Calculations with PET-OMAD-S in UPET 0.3.1 serve to establish the pressure at which AlSb (R-3m) attains a lattice parameter c of 14.2926 Å, within 0.0200 Å. The available runs are restricted to the settings 0, 2, 4 and 6 GPa.

The first run, at 0 GPa, gives 14.6767 Å. The last value was too high. Because pressure usually shortens the lattice parameters, the search continued at 2 GPa, where the value is 14.5349 Å.

The last two results, joined by a straight line, reach the target at roughly 5.4 GPa. At 6 GPa, the nearest available setting, the result is 14.2908 Å. This lies within the tolerance, and the search is complete after three runs.